We look for the biaxial strain in the (100) plane at which CaC2 (I4/mmm) has a maximum zone-centre phonon frequency without LO shift of 1902.0 cm⁻¹, within 1.0 cm⁻¹, using r2SCAN in VASP. Runs are possible only at the following settings: 0, +0.8, +1.6 and +2.4 %.

Our first run is at +1.6 %. It yields 1894.9 cm⁻¹. Too low so far, and with one point the direction is unknown. The run at +0.8 % gives 1901.6 cm⁻¹. This meets the target of 1902.0 cm⁻¹ within the tolerance, so no further runs are needed. In total the search took two runs.